Target: an electron affinity of 2.94 eV, within 0.10 eV, among 13 films with (11-20) faces. Each candidate is calculated in turn with vdW-DF-cx in SIESTA. The calculations use structures relaxed with PBE. The band gap of each candidate is known from earlier calculations:

| candidate | crystal structure | film | band gap (eV) |
|---|---|---|---|
| CsRbICl(11-20) | R3m | 10.2 Å | 3.791 |
| AlBN2(11-20) | P3m1 | 5.7 Å | 2.399 |
| Sc2Al3N5(11-20) | – | 8 Å, Sc at the surface | 2.297 |
| Ga3AsP2(11-20) | P3m1 | 7.9 Å | 1.196 |
| Al4SiC2(11-20) | R-3m | 7.1 Å | 0.281 |
| ZnBe3Te2S2(11-20) | R3m | 3.8 Å | 3.275 |
| Al3Ga2N5(11-20) | – | 8 Å, Ga at the surface | 2.358 |
| GaInN2(11-20) | R3m | 6.8 Å | 0.848 |
| Zn2CdHgS4(11-20) | P3m1 | 8.0 Å | 1.887 |
| InCuO2(11-20) | R-3m | 5.0 Å | 0.311 |
| CdHgSeS(11-20) | P3m1 | 6.5 Å | 1.659 |
| BaSrO2(11-20) | R-3m | 9.6 Å | 1.726 |
| MgZn2Te3(11-20) | P3m1 | 8.9 Å | 2.184 |

For films with (11-20) faces, earlier results show that a larger band gap mostly goes with a smaller electron affinity, and the choice of candidates follows this.

ZnBe3Te2S2(11-20) comes first and gives 2.81 eV. Since the value falls short of the target, AlBN2(11-20) follows, with a smaller band gap (2.399 eV) and a result of 2.96 eV. The result is within tolerance, and the search ends with this crystal after two runs.